Which of 12 crystals of space group P-43m has a band gap of 4.448 eV, within 0.200 eV? We calculated the band gap for one candidate at a time with LDA in GPAW 26.7.0. From earlier calculations, the candidates have the following formation energies:

| candidate | formation energy (eV/atom) |
|---|---|
| ZrHf3O8 | -3.865 |
| Mg4Ni3AgSb4 | -0.419 |
| LuY3Ni4Sb4 | -0.984 |
| Hf3GeO8 | -3.439 |
| Mg4Te3Se | -0.928 |
| TaAu3S4 | -0.405 |
| Na2Ca3Te4 | -1.174 |
| Ge7C | 0.306 |
| In4Sb3P | -0.097 |
| Hg4TeS3 | -0.231 |
| VCu3Se4 | -0.454 |
| NbCu3Se4 | -0.485 |

The choice is guided by earlier results for crystals of space group P-43m: in these, a higher formation energy usually comes with a smaller band gap.

The search starts with In4Sb3P, giving 0.000 eV.

The result is below the target, so we moved to Hf3GeO8, whose formation energy is lower at -3.439 eV/atom. It gives 4.332 eV.

This is the crystal sought, so the search ends here.